Among 13 crystals that contain gallium, we look for a mean nearest-neighbour distance of 2.4014 Å within 0.0300 Å, calculating one candidate after another with MACE-MPA-0 in MACE. The table below lists the mean atomic mass of each candidate, which is already known:

```
candidate   structure  mean atomic mass (u)
GaTlTeSe         Fmmm                   120
GaInBiI        P6_3mc                   130
YScGaN3          I4mm                    41
Al2GaInO6       P-6m2                    33
YGaInN3          P3m1                    53
GaInO3         I4/mcm                    47
V4GaS8          F-43m                    41
GaCd2AgO4        P2/m                    58
Al2Ga2As3P         Pm                    56
BaScGa8          C2/m                    74
Ga3AlAs4        I-42m                    67
Ga6SbAsP4          Pm                    62
Ga2FeTe4        P-42m                   101
```

Candidates are chosen using a trend seen in earlier results for crystals that contain gallium. Those with a higher mean atomic mass mostly show a larger mean nearest-neighbour distance.

We begin with YScGaN3, which gives 2.1290 Å.

The result falls short of the target. We move to a higher mean atomic mass and take Ga3AlAs4 (67 u), which yields 2.4782 Å.

Linear estimate from the last two results: a mean atomic mass of about 61 u. The nearest remaining candidate, Ga6SbAsP4 at 62 u, gives 2.4110 Å.

This is within the tolerance, so this crystal is the one sought.